The task is to locate the strain along [111] under uniaxial stress for which the band gap of SiGe5N8 (F-43m) equals 2.787 eV, with a tolerance of 0.020 eV. All runs use HSE06@PBE in GPAW 26.7.0. For the relaxation of the structures, which was done first, PBEsol was used. Calculations are available only at 0, +1.5, +3 and +4.5 %, so the question can be answered only for these settings.

For the first run, at 0 %, the value obtained is 3.172 eV. Because the opening run at the extreme end of the range already produced a value above the target, the search could move in one direction only. At +3 % the result was 2.924 eV. According to a linear estimate from the last two runs, the target lies at about +4.7 %. A run at the nearest available setting, +4.5 %, gives 2.782 eV. With this value inside the tolerance, no further runs are needed.

In order of execution, the runs are summarized in the table below.

| strain (%) | band gap (eV) |
|---|---|
| 0 | 3.172 |
| 3 | 2.924 |
| 4.5 | 2.782 |